At what pressure does the mean nearest-neighbour distance of Bi2SeO2 (I4/mmm) come to 2.5326 Å, within a tolerance of 0.0020 Å? Calculations with PBE in CP2K are used to find out. For this question the available runs cover 0, 1.5, 3 and 4.5 GPa only.

The first run, at 0 GPa, gives 2.5565 Å.

Given that pressure usually brings the atoms closer together, a result that is too high calls for a move toward 3 GPa. The run there gives 2.5329 Å. This result lies within the tolerance, and the search ends.